The heat capacity at 300 K of crystals of space group Pm-3m and a search for a target value

We have 9 crystals of space group Pm-3m to choose from. We want one with a heat capacity at 300 K of 21.9 J/(K·mol of atoms), give or take 0.1 J/(K·mol of atoms). Each candidate is calculated in turn with PBEsol in Quantum ESPRESSO 7.5.

Each candidate comes with a known mean atomic mass, listed here:

| candidate | mean atomic mass (u) |
|---|---|
| Li8TeS3 | 23.28 |
| Sr4Se3S | 77.43 |
| Na4I3Br | 69.07 |
| La4PSe3 | 102.94 |
| Sr3CaSe4 | 77.35 |
| LiAg3Br4 | 81.27 |
| Sc3GaO | 44.12 |
| Li8Te3S | 39.20 |
| Ba3SrCl8 | 65.27 |

Earlier results for crystals of space group Pm-3m show that those with a higher mean atomic mass mostly have a higher heat capacity at 300 K. We use this to guide the choice. First up is La4PSe3, with a heat capacity at 300 K of 24.7 J/(K·mol of atoms). That is too high. So next we pick a crystal with a lower mean atomic mass: Ba3SrCl8, at 65.27 u. It gives 24.9 J/(K·mol of atoms). The rule of thumb fails for Ba3SrCl8. Its result is further from the target. Other things matter besides the mean atomic mass. We go on. We are above the target. So we look for a lower mean atomic mass. Li8TeS3, at 23.28 u, gives 22.0 J/(K·mol of atoms). This is the crystal we were looking for.